### Tuning the density of Ba3Ti2SnO9 (Cmmm) by biaxial strain in the (010) plane

Target: a density of 6.457 g/cm³ for Ba3Ti2SnO9 (Cmmm), within 0.010 g/cm³. Setting varied: biaxial strain in the (010) plane. Method: PBEsol in GPAW. For this question, the choice is limited to -0.75, 0, +0.75 and +1.5 %, since those are the only settings at which runs are possible.

Starting at 0 %, we obtain 6.518 g/cm³. At this point the result is too high. It is known that stretching a crystal usually lowers its density. Following that, the next run uses +0.75 %, and the value there is 6.450 g/cm³.

That meets the target within the tolerance, which ends the search after two runs. Exactly 6.457 g/cm³ corresponds, by interpolation between the runs, to about +0.673 %.